Which of 15 crystals that contain osmium has a mean nearest-neighbour distance of 2.2957 Å, within 0.0300 Å? The mean nearest-neighbour distance is calculated with PBE in CP2K, one candidate at a time.

Each candidate is listed below with its known mean atomic mass.

| candidate | structure | mean atomic mass (u) |
|---|---|---|
| LaYMgOs | F-43m | 110.6 |
| ScOs2 | P6_3/mmc | 141.8 |
| SrCaOsH6 | F-43m | 36.0 |
| LiOsO3 | R3c | 49.0 |
| CaOsSeO2 | P4/mmm | 68.3 |
| TaOsAs2O8 | I-4 | 54.1 |
| Ba2CdOsO6 | Fm-3m | 67.3 |
| OsSe2 | Pnnm | 116.1 |
| NbAlOs2 | Heusler | 125.1 |
| RbOs2O6 | Fd-3m | 62.4 |
| OsS2 | Pa-3 | 84.8 |
| OsMo3 | Pm-3n | 119.5 |
| OsO2 | rutile | 74.1 |
| MgOsO3 | R-3c | 52.5 |
| OsB2 | P6_3/mmc | 70.6 |

Earlier work on crystals that contain osmium shows a trend. A higher mean atomic mass mostly comes with a larger mean nearest-neighbour distance. The next candidate is chosen with this in mind.

We start with TaOsAs2O8. The calculated mean nearest-neighbour distance is 1.9419 Å.

Too low. The next candidate should have a higher mean atomic mass. OsS2, at 84.8 u, gives 2.3100 Å.

This meets the target of 2.2957 Å, so the search ends here.